# Adjusting pressure to reach a set mean nearest-neighbour distance for TaVWN3 (Amm2)

This report covers a search for the pressure that gives TaVWN3 (Amm2) a mean nearest-neighbour distance of 2.1516 Å within 0.0006 Å, based on r2SCAN calculations in VASP. The available settings are limited to 0, 1.5, 3 and 6 GPa, and no runs are possible in between.

Run 1 at 6 GPa: 2.1398 Å. The result so far is too low, and pressure usually brings the atoms closer together. On that basis the search continues with 1.5 GPa, which returns 2.1485 Å.

A straight line through the two latest points meets the target near -0.1 GPa, so 0 GPa is chosen. Result: 2.1515 Å. This agrees with the target within tolerance, which ends the search.